My question here is which of 10 crystals of space group Cmm2 reaches a longitudinal speed of sound of 4.0 km/s, with a tolerance of 0.1 km/s. I answered it by calculating candidates one after another with PET-OMAD-S in UPET.

From earlier calculations, the mean nearest-neighbour distance of each candidate is already known. I list these values in the following table.

```
candidate     mean nearest-neighbour distance (Å)
Sc3Al3Ga2As8                                 2.49
Li3NbTe2S2                                   2.43
Si4GeSn3                                     2.48
In2B2SbP3                                    2.17
Si3Ge2SnC2                                   2.08
TaNb2WO8                                     2.00
Si3Ge2PbC2                                   2.11
BaAl2Ga2                                     2.79
TaW2Mo                                       2.72
Mg3Sb2As2P2                                  2.64
```

Earlier results for crystals of space group Cmm2 show that those with a larger mean nearest-neighbour distance mostly have a lower longitudinal speed of sound. I use this to guide the choice of the next candidate.

I began with In2B2SbP3, for which the longitudinal speed of sound comes out as 4.5 km/s. This is too high, so I turned to a crystal with a larger mean nearest-neighbour distance: Si4GeSn3, whose mean nearest-neighbour distance is 2.48 Å. It gives 4.8 km/s. With Si4GeSn3 the value went the wrong way, against the expected tendency. Clearly the mean nearest-neighbour distance does not settle the matter alone, and the search goes on. As the value is too high, I went on to Mg3Sb2As2P2, whose mean nearest-neighbour distance of 2.64 Å is larger. The calculation gives 4.0 km/s. This crystal is the one sought, and three runs were enough to find it.